# Finding a crystal with a given ionisation energy among films with (100) faces

The task was to identify, among 14 films with (100) faces, a crystal with an ionisation energy of 5.201 eV ± 0.100 eV. I calculated candidates one by one using LDA in SIESTA. The crystal structures were relaxed beforehand with PBE.

Earlier calculations provide the band gap for all candidates. I list them here.

```
candidate        crystal structure    film  band gap (eV)
CdSiO3(100)                   C2/m  13.5 Å           1.98
ZrO2(100)                   Pca2_1   5.3 Å           3.59
Zn5TeSe4(100)                I-4m2   8.3 Å           1.67
TiWO5(100)                  Pmn2_1   7.6 Å           2.05
In5Sb2As3(100)                Imm2   4.5 Å           1.31
SnO2(100)                 P4_2/nmc   7.2 Å           0.25
GaAlAs2(100)                 P-4m2  10.2 Å           0.79
Ge4Se5S3(100)                   C2   5.1 Å           0.72
Zn4CdS5(100)                 I-4m2   5.9 Å           2.12
AlGaO3(100)                   C2/m   5.9 Å           2.82
AlIn2SbAs2(100)               Imm2   8.7 Å           0.89
GaIn2N3(100)                Cmc2_1   5.2 Å           0.18
YZnAsO(100)                 P4/nmm   7.9 Å           1.16
AlIn2N3(100)                Cmc2_1  10.3 Å           0.83
```

Earlier results for films with (100) faces show that those with a larger band gap mostly have a higher ionisation energy. I use this to guide the choice.

My first calculation was for AlIn2SbAs2(100). It gave 4.993 eV.

The result is below the target. Next came YZnAsO(100), with a larger band gap of 1.16 eV, which gave 3.711 eV.

The result for YZnAsO(100) moved away from the target, against the rule of thumb, so band gap alone does not settle the matter. I continued the search. To bring the value up, I picked TiWO5(100), with a larger band gap (2.05 eV), and got 7.127 eV.

By a linear estimate from the last two results, the target corresponds to a band gap near 1.55 eV. The closest candidate left is Zn5TeSe4(100), at 1.67 eV. It gave 5.563 eV.

Linear estimate: band gap of about 1.58 eV. Nearest remaining candidate: In5Sb2As3(100), 1.31 eV. Result: 5.148 eV.

This crystal is the one I was looking for.